The task is to find, among 11 films that contain selenium, a crystal with a minimum direct gap of 0.9 eV give or take 0.1 eV. We work through the candidates one by one, using PBE in VASP.

From earlier calculations, we already know the mean nearest-neighbour distance of each candidate. The table below lists these values.

| candidate | crystal structure | film | mean nearest-neighbour distance (Å) |
|---|---|---|---|
| Sn2Sb2Se5(010) | Cm | 5.9 Å | 2.6557 |
| NaSbSeS(11-20) | R3m | 10.2 Å | 2.6259 |
| SnPb4Se5(11-20) | R-3m | 4.4 Å | 2.8321 |
| MgZn4Te4Se(100) | Imm2 | 6.5 Å | 2.6026 |
| Pb6Se5S(010) | C2/m | 13.1 Å | 2.8813 |
| Cd5Se2S3(11-20) | R3m | 4.3 Å | 2.5117 |
| In4SeS5(100) | C2 | 19.5 Å | 2.5772 |
| MgZn4SeS4(11-20) | R3m | 5.9 Å | 2.3260 |
| Y2Al2SeO5(11-20) | – | 11 Å, Se at the surface | 2.0069 |
| ZnSe(110) | zinc blende | 6.1 Å | 2.4330 |
| Te5Se(100) | C2 | 5.8 Å | 2.9732 |

For films that contain selenium, earlier results point to an opposite trend: a larger mean nearest-neighbour distance mostly means a smaller minimum direct gap. That trend guides our choice.

Starting with Y2Al2SeO5(11-20), we find a minimum direct gap of 2.8 eV. The result is above the target. We therefore move to a larger mean nearest-neighbour distance and try Sn2Sb2Se5(010) (2.6557 Å), which gives 1.2 eV. From a straight line through the previous two results, the target should sit at a mean nearest-neighbour distance near 2.7773 Å. The best match left is SnPb4Se5(11-20), whose mean nearest-neighbour distance is 2.8321 Å, and it gives 1.4 eV. With SnPb4Se5(11-20) we ended up further from the target, contrary to the rule of thumb. Clearly mean nearest-neighbour distance does not decide everything, and we continue. We are too high, which points to a crystal with a larger mean nearest-neighbour distance. With 2.9732 Å, Te5Se(100) fits, and it gives 0.6 eV. A straight line through the last two results puts the target at a mean nearest-neighbour distance of about 2.9203 Å. Of the candidates left, Pb6Se5S(010) comes nearest (2.8813 Å), and it gives 0.9 eV. That makes this crystal the one we wanted, and the search is done.